Among 15 crystals of two elements, we looked for a maximum zone-centre phonon frequency without LO shift of 155 cm⁻¹ to within 9 cm⁻¹, calculating one candidate at a time with MACE-MPA-0 in MACE. The mean atomic mass was already known for every candidate and is listed below.

| candidate | mean atomic mass (u) |
|---|---|
| TiAu (CsCl type) | 122 |
| ZrOs (CsCl type) | 141 |
| SrSe (rock salt) | 83 |
| Na3Sb (P6_3/mmc) | 48 |
| NiS (NiAs type) | 45 |
| CuS (P4_2/mmc) | 48 |
| AgPt (P4/nmm) | 151 |
| Ge4Sn (R3m) | 82 |
| Hg2O (Pn-3m) | 139 |
| CoPd5 (C2/m) | 99 |
| Co3Cu (P4/mmm) | 60 |
| CdTe (zinc blende) | 120 |
| CaPt2 (cubic Laves) | 143 |
| Ge3P4 (P31c) | 49 |
| Al7Co (Pmmm) | 31 |

Earlier results for crystals of two elements showed that those with a higher mean atomic mass mostly have a lower maximum zone-centre phonon frequency without LO shift. This guided the choice of candidates. We started with Hg2O, which gave 259 cm⁻¹. This was too high, so a crystal with a higher mean atomic mass came next: AgPt, whose mean atomic mass is 151 u. It gave 155 cm⁻¹. This crystal met 155 cm⁻¹, which ended the search after two runs.